### Matching a target shear modulus among crystals that contain scandium

The question was which of 9 crystals that contain scandium had a shear modulus of 109.16 GPa, within 2.00 GPa. The shear modulus was calculated for one candidate at a time with PET-MAD-S 1.6+D3(BJ) in UPET.

The formation energy of each candidate, known from earlier calculations, was as follows.

| candidate | structure | formation energy (eV/atom) |
|---|---|---|
| Sc5In2N7 | C2/m | -1.6493 |
| Y2ScInN4 | C2/m | -1.6055 |
| YSc2Al2N5 | R3m | -1.8123 |
| YSc2InN4 | P2/m | -1.6480 |
| ScInN2 | R3m | -1.0318 |
| ScBiN2 | C2/m | -0.6876 |
| Sc2GaIn3N6 | Cm | -0.7716 |
| Sc4GaN5 | C2/m | -1.8806 |
| Sc2Al2InN5 | R-3m | -1.4674 |

Earlier results for crystals that contain scandium showed that those with a higher formation energy mostly had a lower shear modulus, and this guided the choice of candidates.

For the first candidate, YSc2Al2N5, the result was 151.93 GPa. The result was too high, so a crystal with a higher formation energy was taken next: Sc2Al2InN5, whose formation energy is -1.4674 eV/atom. It gave 158.03 GPa. The value for Sc2Al2InN5 ran against the rule of thumb. The formation energy was therefore not the only factor. A candidate with a higher formation energy was needed because the result was too high. Sc2GaIn3N6, with -0.7716 eV/atom, gave 111.08 GPa. With this result the crystal sought was found, and no further candidates were calculated.